Search over pressure for a given volume per atom of SrSe (rock salt)

For SrSe (rock salt), the volume per atom depends on the pressure. Runs with PBEsol in Quantum ESPRESSO find the pressure that gives 25.879 Å³, within 0.200 Å³. The available settings are 0, 2, 4 and 8 GPa. No other setting can be run.

At 0 GPa, the first run gives 29.650 Å³. The value is too high. We know that pressure lowers the volume per atom. So we move to 4 GPa. The result is 27.521 Å³.

A linear estimate from the last two runs gives about 7.1 GPa. The run is made at 8 GPa, the nearest setting. Result: 25.989 Å³. This lies within the tolerance. The search is complete after three runs.